### Searching crystals of space group P4mm for a target maximum zone-centre phonon frequency without LO shift

Question: which of 10 crystals of space group P4mm has a maximum zone-centre phonon frequency without LO shift of 362.55 cm⁻¹, within 20.00 cm⁻¹? The maximum zone-centre phonon frequency without LO shift is calculated one candidate at a time with PET-OMat-S in UPET 0.3.1. Each candidate's mean nearest-neighbour distance is already known from earlier calculations, as listed below.

```
candidate,mean nearest-neighbour distance (Å)
MgV2C2,2.0293
ZrTaCu2,2.7178
NiPtIr3Si5,2.5677
Al3NiCuPt,2.5711
MnCr3GaSn,2.5018
CaZrPt6B,2.5191
Ta3SbO10,1.9172
Ti2TaAl11Ni2,2.7056
TiGaNiRu,2.5825
MoBiN3,1.9758
```

For crystals of space group P4mm, earlier results link mean nearest-neighbour distance and maximum zone-centre phonon frequency without LO shift: where the mean nearest-neighbour distance is larger, the maximum zone-centre phonon frequency without LO shift is mostly lower. This sets the order of the search.

1. First candidate: Ta3SbO10, maximum zone-centre phonon frequency without LO shift 1003.69 cm⁻¹.
2. Too high, so a crystal with a larger mean nearest-neighbour distance is next: Ti2TaAl11Ni2 (mean nearest-neighbour distance 2.7056 Å). It gives 362.75 cm⁻¹.

This crystal meets the target within the tolerance. The search stops here.